### Finding the pressure that gives CoNiRuSi6 (I4mm) a chosen volume per atom

We look for the pressure that brings the volume per atom of CoNiRuSi6 (I4mm) to 13.35 Å³ within 0.02 Å³, using r2SCAN in VASP. Only 0, 1.5, 3, 4.5 and 6 GPa are available as settings for the runs.

We start at 1.5 GPa and obtain 13.25 Å³. The current result is too low. We use the fact that pressure lowers the volume per atom and choose 0 GPa as the next setting. This run gives 13.36 Å³. The result meets the target 13.35 Å³ within the tolerance, and we stop here after two runs. Between the runs, an interpolation places the exact value of 13.35 Å³ near 0.14 GPa.